**Screening crystals that contain sodium for a wanted shear modulus**

The question is which of 11 crystals that contain sodium reaches a shear modulus of 26 GPa, to within 3 GPa. Each candidate is calculated in turn using MACE-MPA-0 in MACE. Earlier calculations provide the volume per atom of each candidate, as listed below.

```
candidate	volume per atom (Å³)
NaLiNb2O6 (Cmmm)	12.146
Na3TlTe3 (Pm-3m)	36.548
BaNaCePO6 (F-43m)	12.970
NaScMn4As4 (C2/m)	16.498
NaPb (P4/mmm)	29.196
Na2ZrMoO6 (R3)	12.715
NaLiFe2Sb2 (P4mm)	20.490
KNaPd4O6 (R3m)	16.580
Na3LiNb4N8 (R-3m)	12.032
Na2LiTlTe3 (P4/mmm)	34.981
NaLi3Cu4O4 (Imm2)	13.083
```

The choice was guided by earlier results for crystals that contain sodium, among which those with a larger volume per atom mostly have a lower shear modulus.

We start with Na3TlTe3, which gives a shear modulus of 8 GPa.

Because this is too low, we move to a smaller volume per atom and calculate NaPb, whose volume per atom is 29.196 Å³. This gives 12 GPa.

The result is below the target, so we choose a crystal with a smaller volume per atom, namely NaLiFe2Sb2 (20.490 Å³). It gives 9 GPa.

NaLiFe2Sb2 moves the result away from the target instead of closer, so other factors besides the volume per atom matter. The search goes on. Since the value is too low, the next candidate is NaScMn4As4, with a smaller volume per atom of 16.498 Å³. Its result is 27 GPa.

The search stopped here, since this crystal gives the required value within the tolerance.